My question here is which of 13 crystals that contain tellurium reaches a formation energy of -0.29 eV/atom, with a tolerance of 0.02 eV/atom. I answered it by calculating candidates one after another with PET-OMat-S+D3(BJ) in UPET 0.3.1. The following table summarises the mean nearest-neighbour distance of each candidate, taken from calculations carried out earlier.

```
candidate,mean nearest-neighbour distance (Å)
W3MoTe2Se6 (Pmm2),2.57
InTe (R-3m),2.82
Mg4TeSe2S (Pm),2.53
Hg4TeS3 (P-4m2),2.61
Al3Ga5Te2Se3S3 (P3m1),2.46
Bi4Sb4Te5SeS6 (Pm),2.83
W2TeSe3 (Imm2),2.57
Mo2TeSe3 (P-3m1),2.56
MgZnTe2 (P3m1),2.68
Bi6Sb2Te10SeS (P1),2.98
BiAsTe2Se (R3m),2.92
TaCu3Te3Se (R3m),2.49
MgCd6Hg5Te6S6 (P31m),2.63
```

In earlier results for crystals that contain tellurium, the mean nearest-neighbour distance and the formation energy have mostly risen together, a larger mean nearest-neighbour distance going with a higher formation energy. I follow this trend in picking the next candidate.

For Bi4Sb4Te5SeS6, the first candidate, I obtain -0.25 eV/atom. This is too high, so I turned to a crystal with a smaller mean nearest-neighbour distance: InTe, whose mean nearest-neighbour distance is 2.82 Å. It gives -0.29 eV/atom. I stop here, since this crystal meets the target of -0.29 eV/atom.